Which value of the biaxial strain in the (100) plane gives HfO2 (Pnma) the required density

Here is a search problem. For HfO2 (Pnma), at which biaxial strain in the (100) plane does the density come to 12.16 g/cm³ within 0.02 g/cm³? The runs use r2SCAN in VASP. For this exercise, a calculation can be done at -2.25, -1.5, -0.75 and 0 %, but not in between or beyond these values.

Run one is at −2.25 % and yields 12.27 g/cm³. The current value is too high, and stretching a crystal usually lowers its density. Both together point to −1.5 % as the next setting. Running it gives 12.15 g/cm³. This meets the target of 12.16 g/cm³ within the tolerance, which took two runs in all. Interpolated between the calculated points, the exact value of 12.16 g/cm³ falls near −1.562 %.